The aim of this numerical experiment is to find the biaxial strain in the (100) plane at which the in-plane stress of BaTi2PbO6 (Pmm2) reaches -1.9 GPa, within 0.4 GPa, using PBE calculations in GPAW 26.7.0. Only the settings -3, -1.5, +1.5 and +3 % are admissible in the runs, which means that the search proceeds over these values alone.

The first run, at +3 %, gives 2.8 GPa. As the current result is too high and more stretching needs more tensile stress, the search continues on the side this indicates, with +1.5 %. That run gives 1.6 GPa. Fitting a straight line to the last two results suggests a setting of about -2.9 %. The run at -3 %, which is closest to this estimate, gives -4.2 GPa. A linear estimate based on the two latest runs puts the target near -1.2 %. Running at -1.5 %, the nearest available setting, we obtain -1.9 GPa. Since this falls inside the tolerance, the search ends, after four runs in total.